This record follows a search through 8 crystals of the CdI2 type for a density of states near the Fermi level of 0.432 states/eV per atom, within 0.010 states/eV per atom. Each candidate is calculated in turn with PBEsol, using FLEUR MaX-R8.1. All crystal structures were first relaxed with r2SCAN, and the calculations were then done on those structures. For all candidates the mean atomic mass is already known. It is listed here.

```
candidate  mean atomic mass (u)
Al2In                      56.3
Nb2C                       65.9
Ag2F                       78.2
V2C                        38.0
BaSi2                      64.5
BaGe2                      94.2
AgAu2                     167.3
Ta2C                      124.6
```

The choice is guided by what earlier results show for crystals of the CdI2 type: where the mean atomic mass is higher, the density of states near the Fermi level is mostly lower. The first candidate is Ag2F, whose density of states near the Fermi level comes out at 0.127 states/eV per atom. Too low. Moving to a lower mean atomic mass, the search takes V2C, at 38.0 u, which returns 0.515 states/eV per atom. A straight line through the last two results puts the target at a mean atomic mass of about 46.6 u. Of the remaining candidates, Al2In comes nearest (56.3 u), and it gives 0.427 states/eV per atom. That matches the target of 0.432 states/eV per atom, so this crystal is the one sought.